Among 8 crystals of space group P-42m, the one with a band gap of 0.900 eV, within 0.090 eV, is sought. The band gap is calculated for one candidate at a time with WC in Quantum ESPRESSO. The structures used here were obtained from a previous relaxation with PBEsol.

The mean atomic mass of each candidate is already known and is listed in the following table.

| candidate | mean atomic mass (u) |
|---|---|
| ScGaB2N4 | 24.0 |
| ScAl2GaN4 | 28.1 |
| Y2ScGaN4 | 43.6 |
| Zn4TeSe2S | 72.4 |
| Hg4TeSe2S | 140.0 |
| LaScAl4Bi2O12 | 45.1 |
| Cd4TeSe2S | 95.9 |
| ScGaIn2N4 | 50.0 |

Candidates were chosen with reference to earlier results for crystals of space group P-42m, which show that a higher mean atomic mass mostly goes with a smaller band gap.

1. For Cd4TeSe2S, the first candidate, the band gap is calculated to be 0.382 eV.
2. Since the value is too low, the search moves to a lower mean atomic mass. For Zn4TeSe2S, with 72.4 u, 0.953 eV is obtained.

As this value lies within the tolerance of the target, the search among the crystals was concluded with this candidate.